We sought which of 14 crystals that contain cadmium has a band gap of 0.46 eV, within 0.10 eV, calculating the band gap one candidate at a time with PBEsol in CP2K.

The formation energy of each candidate is known from earlier calculations and is listed in the following table.

```
candidate	structure	formation energy (eV/atom)
ZrCd2	I4/mmm	-0.16
Cd2SiGeAs2P2	C2	-0.11
ZnCd2SeS2	Imm2	-0.67
ZnCd3Te2SeS	Pm	-0.46
Cd2SiGeP4	I-4	-0.17
CdGeP2	R3m	0.01
CdF2	fluorite	-2.15
ZnCd3Te4	Cm	-0.35
Cd5Se2S3	R3m	-0.63
BaCdSn2	Amm2	-0.27
MgAl4CdO8	F-43m	-2.71
CdPbTe2	P3m1	-0.33
Cd2Pb2TeSe2S	Pc	-0.45
BaCdPb2	Amm2	-0.18
```

For crystals that contain cadmium, earlier results indicate that the band gap is mostly smaller where the formation energy is higher. We use this to guide the choice.

1. A first calculation for BaCdSn2 gives 0.00 eV.
2. As the result is too low, ZnCd2SeS2 was taken next because of its lower formation energy, −0.67 eV/atom, and it gives 0.95 eV.
3. On a linear estimate from the two most recent results, the target corresponds to a formation energy near −0.46 eV/atom. The closest remaining candidate is ZnCd3Te2SeS, at −0.46 eV/atom. Its result is 0.35 eV.
4. The value lies below the target, and the next candidate, Cd5Se2S3, has a lower formation energy of −0.63 eV/atom. It yields 0.50 eV.

This crystal is therefore the one that was looked for, and the search ends after four runs.